Using PBEsol in VASP, I search for the share of In replaced by Sc at which the mean nearest-neighbour distance of LaInO3 (Pnma) equals 2.147 Å, within 0.001 Å. For this question, I am limited to 0, 25, 50, 75 and 100 %.

My first run is at 0 %. The result is 2.206 Å. At the extreme setting I started from, the result was too high. With just one direction left open, 25 % is next, and it gives 2.180 Å. A straight line through the last two runs reaches the target at about 57 %. The nearest setting available is 50 %, which gives 2.156 Å. I am moving the right way but have not arrived yet. The next run, at 75 %, gives 2.150 Å. The last step went the right way but not far enough, so I go further, to 100 %. It gives 2.147 Å. At 100 % the value is 2.147 Å, which meets the target of 2.147 Å. This took five runs.

Here, in the order in which I made them, are all the runs discussed so far.

```json
[
  {"share replaced (%)": 0, "mean nearest-neighbour distance (Å)": 2.206},
  {"share replaced (%)": 25, "mean nearest-neighbour distance (Å)": 2.180},
  {"share replaced (%)": 50, "mean nearest-neighbour distance (Å)": 2.156},
  {"share replaced (%)": 75, "mean nearest-neighbour distance (Å)": 2.150},
  {"share replaced (%)": 100, "mean nearest-neighbour distance (Å)": 2.147}
]
```